Search across 11 crystals of space group P4/mmm. Target maximum atomic spin moment: 2.828 μB ± 0.100 μB. Each candidate is run with optB88-vdW in VASP. Mean nearest-neighbour distance of the candidates, from earlier calculations:

```
candidate  mean nearest-neighbour distance (Å)
MnPt                                    2.7126
FeNi6Pt                                 2.4972
KFeF3                                   2.2201
TaCrN2                                  2.1330
MgCo3O4                                 2.0831
MgCu3O4                                 2.1096
MnNi6Pt                                 2.5186
SrNiO2                                  2.0943
SrCrO2                                  2.1370
Fe2CoNi                                 2.4918
Ni6PdPt                                 2.5774
```

Earlier results for crystals of space group P4/mmm show that a larger mean nearest-neighbour distance mostly comes with a larger maximum atomic spin moment. This guides the choice of candidate.

1. First candidate: KFeF3. Maximum atomic spin moment: 3.618 μB.
2. Result too high. Next candidate MgCo3O4, mean nearest-neighbour distance 2.0831 Å, smaller than before. Result 2.465 μB.
3. Straight-line estimate for mean nearest-neighbour distance: 2.1262 Å. Of the remaining crystals, TaCrN2 (2.1330 Å) comes closest. Result 2.452 μB.
4. TaCrN2 moves away from the target despite its mean nearest-neighbour distance. The rule of thumb is only rough. Result too low. Next candidate SrCrO2, mean nearest-neighbour distance 2.1370 Å, larger than before. Result 2.768 μB.

Target met. This crystal ends the search after four runs.